### Which pressure gives WMoO6 (Amm2) the wanted volume per atom

Question: for which pressure is the volume per atom of WMoO6 (Amm2) equal to 14.503 Å³, within 0.030 Å³? I settle it with calculations at the PBE level in VASP. I can only carry out calculations at 0, 1.5, 3, 4.5 and 6 GPa and at no other setting.

The first run, at 3 GPa, gives 14.139 Å³. 1.5 GPa is the next setting I try, because the value is too low and pressure lowers the volume per atom. It yields 14.302 Å³. I draw a straight line through the last two results. It meets the target near -0.3 GPa, so I run at 0 GPa, the closest setting, and get 14.490 Å³. With this I have met the target of 14.503 Å³ after three runs.